Finding a crystal with a chosen minimum direct gap among crystals of three elements

Our task is to find, among 14 crystals of three elements, a crystal whose minimum direct gap is 5.1 eV, within 0.2 eV. We use LDA in CP2K and calculate one candidate after another. Keep in mind that the structures were first relaxed with PBE, and only then were the values calculated with another method. Before we start, the table shows the known mean atomic mass of every candidate.

```
candidate	mean atomic mass (u)
Y2Si2O7 (C2/m)	31
Cd5Te3Se2 (Cm)	110
ZrSi2O6 (C222)	27
Si3PbC4 (P3m1)	42
Sc2GaN3 (C2/m)	34
Si4SnC5 (R3m)	29
YInN2 (I4_1/amd)	58
Al2GaN3 (P-3m1)	28
V2ZnO6 (C2)	29
ScInO3 (R32)	42
Al2CS (R3m)	25
GaBiO4 (P3_121)	57
YIn2N3 (P-3m1)	60
K4ZnP2 (R-3m)	41
```

Here is a helpful pattern from earlier results: among crystals of three elements, the minimum direct gap mostly falls as the mean atomic mass rises. So we let the mean atomic mass guide our choice.

We begin with GaBiO4, and the result is 1.0 eV. Too low. So we look for a lower mean atomic mass and choose ZrSi2O6, at 27 u. Its result is 5.1 eV. This crystal matches the target of 5.1 eV, so we are done after two runs.